# Screening crystals that contain indium for a target formation energy

One candidate at a time, PBEsol calculations in VASP give the formation energy of 12 crystals that contain indium, until one reaches -1.00 eV/atom within 0.08 eV/atom. The following table lists the mean nearest-neighbour distance for each candidate, taken from earlier calculations.

```
candidate   structure  mean nearest-neighbour distance (Å)
YSc4InN6         P4mm                                 2.22
In4B2As3P3         Cm                                 2.21
AlGa2In3P6       P3m1                                 2.42
InNiAg2          P3m1                                 2.67
Li2InPTe       P4/mmm                                 2.59
Ga3In3As5P       Pmm2                                 2.48
YAl2InN4         Pmmm                                 2.22
InCu5Sn2         Pmm2                                 2.61
InBi3N4        I4/mmm                                 2.41
ScGa2InO6          R3                                 1.97
Sc3In2N5          R3m                                 2.11
AlIn3O6           R-3                                 2.03
```

Earlier results for crystals that contain indium show that those with a larger mean nearest-neighbour distance mostly have a higher formation energy. The search uses this to choose the next candidate.

The first candidate is InNiAg2, with a formation energy of 0.14 eV/atom. With the value too high, InBi3N4 follows, with a smaller mean nearest-neighbour distance of 2.41 Å. It yields 0.56 eV/atom. The rule of thumb fails for InBi3N4, whose result is further from the target. Other factors besides mean nearest-neighbour distance play a part, and the search continues. To lower the result, the search moves to a smaller mean nearest-neighbour distance, choosing AlIn3O6 (2.03 Å). Its result is -1.97 eV/atom. From the last two results, a linear estimate puts the target at about 2.18 Å in mean nearest-neighbour distance. Among those left, In4B2As3P3 is nearest at 2.21 Å, and its result is -0.01 eV/atom. Drawing a straight line through the last two results places the target near a mean nearest-neighbour distance of 2.12 Å. Next is Sc3In2N5 (2.11 Å), which gives -1.04 eV/atom. That is within the tolerance, which ends the search with this crystal.